The aim is to find the biaxial strain in the (0001) plane at which TiSi2C3 (P3m1) has a volume per atom of 10.93 Å³, within 0.04 Å³. The runs were made with PBEsol in Quantum ESPRESSO. Runs are possible at -4.5, -3, -1.5 and 0 %, and not at any setting in between.

The first run, at 0 %, gives 11.16 Å³. Here the value is too high, and stretching a crystal usually gives it more volume. This points to -3 % as the next setting, which yields 10.65 Å³. Following a straight line through the last two runs, the target lies near -1.4 %. The next run uses -1.5 %, the nearest setting, and gives 10.91 Å³. This is within the tolerance of the target, so the search ends after three runs.

The following table records each of these runs in sequence, from the first to the last.

```json
[
  {"strain (%)": 0, "volume per atom (Å³)": 11.16},
  {"strain (%)": -3, "volume per atom (Å³)": 10.65},
  {"strain (%)": -1.5, "volume per atom (Å³)": 10.91}
]
```